The aim is to locate the biaxial strain in the (001) plane for which MoB (Cmcm) has a Fermi velocity of 5.66 ×10⁵ m/s, accurate to 0.02 ×10⁵ m/s, and unnamed-code calculations at the PBEsol level serve this purpose. Calculations are available only at -1.6, -0.8, 0, +0.8 and +1.6 %, so the answer has to be drawn from these settings.

At 0 %, the initial calculation yields 5.90 ×10⁵ m/s. This value is too high, and since a single run cannot show which direction to take, a second run is made at −1.6 %, giving 6.13 ×10⁵ m/s. A linear estimate based on the two latest runs gives roughly +1.67 %, and the calculation at the closest available setting, +1.6 %, returns 5.66 ×10⁵ m/s. This lies within the tolerance, and the search ended there.